Among 10 films with (100) faces that contain tellurium, a crystal is sought whose ionisation energy lies within 0.03 eV of 4.98 eV. The ionisation energy is obtained candidate by candidate from r2SCAN calculations in VASP. Prior to these calculations, the crystal structures had been relaxed with PBEsol.

The band gap of each candidate is known from earlier calculations and is listed below.

| candidate | crystal structure | film | band gap (eV) |
|---|---|---|---|
| TeSe5(100) | C2 | 10.5 Å | 0.98 |
| ZnNiAs2Te2(100) | Pmn2_1 | 4.3 Å | 0.69 |
| IrSbTe(100) | Pca2_1 | 16.0 Å | 0.39 |
| BaAl2Te4(100) | I422 | 16.9 Å | 2.07 |
| MgCd4Te3Se2(100) | I-4m2 | 6.7 Å | 1.77 |
| CdCu2SiTe4(100) | I-42m | 12.2 Å | 0.69 |
| CdPb3Te4(100) | C2/m | 21.9 Å | 0.80 |
| Pb4TeSe3(100) | C2/m | 21.4 Å | 0.82 |
| LiSbTe2(100) | P-42_1m | 14.6 Å | 0.65 |
| Te2Se(100) | C2 | 14.4 Å | 0.63 |

Earlier results for films with (100) faces that contain tellurium show that those with a larger band gap mostly have a higher ionisation energy, and this guides the choice of candidates.

1. The search started from CdCu2SiTe4(100), for which the calculated ionisation energy is 5.39 eV.
2. The last result is too high, so a crystal with a smaller band gap was taken next: IrSbTe(100), with a band gap of 0.39 eV. It gave 4.96 eV.

This identifies the crystal sought, and no further candidates need to be examined.